Search among crystals of space group Pmm2 for a target band gap

Among 10 crystals of space group Pmm2, a band gap of 1.522 eV, within 0.070 eV, is sought. Each candidate is calculated in turn with SCAN in VASP 6.6.1. All calculations used structures relaxed earlier with PBE. Each candidate is listed with its known mean atomic mass:

| candidate | mean atomic mass (u) |
|---|---|
| BaTiTe2H2 | 74 |
| Al2GaInN4 | 37 |
| Ba2HfTiO6 | 60 |
| InAg2 | 110 |
| Y2ScAlN4 | 38 |
| Al4As3P | 45 |
| Zr2HfNbO8 | 48 |
| MnFe3CoPd3 | 75 |
| YHf2Ta | 157 |
| InCu6Bi | 88 |

Among crystals of space group Pmm2, those with a higher mean atomic mass have mostly had a smaller band gap in earlier results, and the search uses this.

The first candidate is MnFe3CoPd3, with a band gap of 0.000 eV.

The value falls short of the target, so the next candidate has a lower mean atomic mass. Al2GaInN4, at 37 u, gives 1.533 eV.

This meets the target within the tolerance, so the search ends here with this crystal.